### On the pressure required for a given lattice parameter b of Ti2AlCu (Cmmm)

The task is to find the pressure at which the lattice parameter b of Ti2AlCu (Cmmm) reaches 7.801 Å, within 0.006 Å. This is answered by calculations with optB88-vdW in CP2K. The settings for which runs can be made are limited to 0, 2, 4 and 6 GPa. Values between or beyond these cannot be calculated.

At 0 GPa, the first calculation yields 7.849 Å. With the value too high, the choice of the next setting follows from physics: pressure usually shortens the lattice parameters. The run at 4 GPa gives 7.784 Å. The target falls between the values obtained at 0 GPa and at 4 GPa. A run at 2 GPa, between these settings, gives 7.815 Å. The target of 7.801 Å lies between the results for 2 GPa and 4 GPa, which are neighbouring settings, but neither result is within the tolerance. The closer of the two is 2 GPa, with 7.815 Å. A straight line between the two results reaches the target at about 2.9 GPa.